Finding the biaxial strain in the (10-10) plane that gives Hg2TeSe (R3m) a target mean nearest-neighbour distance

At which biaxial strain in the (10-10) plane does the mean nearest-neighbour distance of Hg2TeSe (R3m) come to 2.739 Å, within 0.001 Å? Calculations with MACE-MPA-0+D3(BJ) in MACE 0.3.16 answer this. No values are stored for settings other than 0, +1, +2 and +3 %.

Starting at 0 % gives a value of 2.725 Å. So far the result is too low, and stretching a crystal usually moves its atoms apart. This points to +2 % as the next setting. It gives 2.740 Å.

Since this lies within the tolerance of the target, no further runs are needed. Interpolated between the runs, +1.87 % is roughly where exactly 2.739 Å would be reached.